### Selection of crystals that contain zinc by band gap

Which of 11 crystals that contain zinc has a band gap of 1.836 eV, to within 0.090 eV? To answer this, the band gap is calculated for individual candidates in turn, using r2SCAN in VASP. Earlier calculations provide the mean nearest-neighbour distance for each candidate. These values are given in the following table.

\begin{tabular}{lr}
\hline
candidate & mean nearest-neighbour distance (Å) \\
\hline
ZnBeSn2As4 (I-42m) & 2.390 \\
Zn3CdTe4 (Pm-3m) & 2.916 \\
Zn3Ag3Sn2 (Pm) & 2.736 \\
La2TiZnO6 (R-3) & 2.056 \\
ZnCd3S4 (P-43m) & 2.427 \\
MgZn3Te2Se2 (Pm) & 2.524 \\
Zn3SiGe2C3S3 (P31m) & 2.054 \\
MgZnTe2 (R-3m) & 2.905 \\
Zn4SiSnO8 (I-4) & 1.836 \\
Zn6Bi3As (R-3m) & 2.622 \\
Hf2Zn (I4/mmm) & 2.890 \\
\hline
\end{tabular}

For crystals that contain zinc, earlier results indicate that the band gap is mostly smaller where the mean nearest-neighbour distance is larger. This trend is used to select the next candidate.

A first calculation, for ZnCd3S4, gives 1.728 eV. The result lies below the target, so ZnBeSn2As4 is taken next because of its smaller mean nearest-neighbour distance of 2.390 Å. It gives 0.469 eV. The result for ZnBeSn2As4 moved away from the target, contrary to the rule of thumb. This indicates that the mean nearest-neighbour distance is not the sole factor. The search continues. With the result too low, a candidate with a smaller mean nearest-neighbour distance is selected, namely Zn3SiGe2C3S3 at 2.054 Å. It yields 1.807 eV. This is the crystal that was sought, and the search ends.